Among 14 crystals that contain indium, which one has a band gap equal to 0.43 eV, to within 0.10 eV? We answer this by calculating the band gap of candidates in turn, using HSE06 in VASP. The crystal structures had been relaxed beforehand with r2SCAN. The mean atomic mass of each candidate is already known and is given in the table below.

| candidate | structure | mean atomic mass (u) |
|---|---|---|
| GaIn4Sb4As | Cm | 109 |
| InAlN2 | Pmn2_1 | 42 |
| Al4GaInN6 | Cm | 31 |
| In2AsP | Imm2 | 84 |
| GaIn5Sb6 | P3m1 | 115 |
| InBiTe2 | R-3m | 145 |
| In2AsP | P3m1 | 84 |
| YSc2In2N5 | C2/m | 48 |
| AlInCdO4 | Imma | 45 |
| GaInSb2 | Pmn2_1 | 107 |
| Ga3InP4 | P-43m | 56 |
| In3Sb2As | I-4m2 | 110 |
| GaInN2 | R3m | 53 |
| CaInAsSe | R3m | 77 |

In earlier results for crystals that contain indium, those with a higher mean atomic mass have mostly had a smaller band gap, so we choose candidates with this in mind.

We begin with Ga3InP4, and its band gap is found to be 2.06 eV. Since the value is too high, we choose GaInSb2, with a higher mean atomic mass of 107 u, and obtain 0.48 eV. The answer is GaInSb2, which gives 0.48 eV. This took two runs.